## Hunting through crystals of space group Pm-3m for a target density

Using PBEsol in VASP, I searched 13 crystals of space group Pm-3m for a density of 6.3 g/cm³, within 0.5 g/cm³, one calculation at a time.

Here is the mean atomic mass of each candidate, known in advance:

| candidate | mean atomic mass (u) |
|---|---|
| Na3HSe | 30 |
| Mg3SnO | 42 |
| Ta | 181 |
| Ru | 101 |
| Hf | 178 |
| ZnPt3S4 | 97 |
| Au | 197 |
| In3HSe | 85 |
| Li3HSe | 20 |
| Pb | 207 |
| Yb | 173 |
| Ti | 48 |
| AlFe3B | 41 |

To pick the next candidate, I leaned on a pattern seen in earlier results for crystals of space group Pm-3m: where the mean atomic mass is higher, the density is mostly higher as well.

The first candidate is Pb, and its density comes out as 10.7 g/cm³.

The result is above the target, so I picked Yb, whose mean atomic mass is lower at 173 u. It gives 8.5 g/cm³.

The value is too high, so the next candidate has a lower mean atomic mass: Ru, at 101 u, giving 11.0 g/cm³.

The result for Ru moved away from the target, against the rule of thumb, so the mean atomic mass is not all that counts. I carried on with the search. Since the value is too high, I chose Na3HSe, with a mean atomic mass of 30 u, which is lower. The result is 2.7 g/cm³.

The linear estimate from the last two results is a mean atomic mass of about 61 u. Ti, with 48 u, is nearest among those left and gives 4.6 g/cm³.

A straight line through the last two results puts the target at a mean atomic mass of about 64 u. Of the remaining candidates, In3HSe comes nearest (85 u), and it gives 6.5 g/cm³.

With this, the search is over: this crystal is the one I was after.